Which of 16 crystals that contain arsenic has a bulk modulus of 147 GPa, to within 5 GPa? I answer it with PET-OMAD-S in UPET, one candidate after another. We already have the volume per atom for every candidate from earlier calculations. They are:

\begin{tabular}{lrr}
\hline
candidate & structure & volume per atom (Å³) \\
\hline
Al3Ga2SbAs2P2 & Cm & 22.82 \\
Ga7SbAs5P & R3m & 23.09 \\
CsSr2AsI2 & P-6m2 & 39.25 \\
Nb6AlAs & Pm-3 & 16.78 \\
Ta4AsP3 & C2 & 15.86 \\
Ca3SbAs & Pmm2 & 35.14 \\
AlGa2In3As6 & P31m & 25.49 \\
Sb2As2Te5Se & Cm & 28.30 \\
SrAl2As2 & P6\_3/mmc & 24.35 \\
Al3In3As5P & P3m1 & 25.02 \\
GaIn3As2P2 & P-4m2 & 25.38 \\
ScAsO4 & I4\_1/amd & 11.68 \\
AlTlAsP & P3m1 & 24.82 \\
Ga5InAs6 & P3m1 & 23.63 \\
GaIn3Bi2As2 & R3m & 31.35 \\
NbAs2 & C2/m & 17.77 \\
\hline
\end{tabular}

I let earlier results for crystals that contain arsenic guide the choice. In those, the bulk modulus is mostly lower where the volume per atom is larger. For CsSr2AsI2, the first candidate, the bulk modulus comes out at 21 GPa. The result falls short, so a crystal with a smaller volume per atom comes next. For Al3Ga2SbAs2P2 (22.82 Å³) I get 67 GPa. Too low, so I move to a smaller volume per atom. Ta4AsP3 has 15.86 Å³ and comes out at 197 GPa. From the last two results, a straight line gives about 18.54 Å³ for the volume per atom. I take NbAs2 (17.77 Å³), the nearest candidate left, and get 124 GPa. Going by a straight line through the last two results, the target lies near a volume per atom of 17.17 Å³. The closest remaining candidate is Nb6AlAs, at 16.78 Å³, which gives 150 GPa. It falls within the tolerance, so this crystal is the one, found after five runs.